Which share of Ge replaced by Si gives Ge (diamond) the wanted Young's modulus

At which share of Ge replaced by Si does Ge (diamond) have a Young's modulus of 117.84 GPa, within 2.00 GPa? The calculations below, done with PET-MAD-S 1.6 in UPET, answer this. The available settings for runs are 0, 37.5, 50, 87.5 and 100 %, and no others.

The first setting is 87.5 %. The result is 133.86 GPa. The value lies above the target. To learn which way to go, a second run was made at 100 %, giving 138.23 GPa.

From a straight line through the last two points, the target falls at about 42 %. At 37.5 %, the nearest setting, the result is 112.48 GPa. The linear estimate from the last two runs is about 51 %. The closest setting available is 50 %, giving 118.32 GPa. This meets the target of 117.84 GPa within the tolerance, and the search stops after four runs.